For WTeSe (single layer), the aim is an electron affinity of 3.471 eV, within 0.005 eV, by adjusting the strain along the line at right angles to a shortest lattice vector under uniaxial stress. Each run is calculated with PBEsol in GPAW 26.7.0. Calculations are available only at -1, 0, +1 and +2 %.

At +2 %, the first run yields 3.546 eV. The value from the first run, made at an extreme setting, exceeds the target. With the search thus confined to one side, +1 % follows and gives 3.474 eV. The search thus ends after two runs, the target of 3.471 eV being met within the tolerance.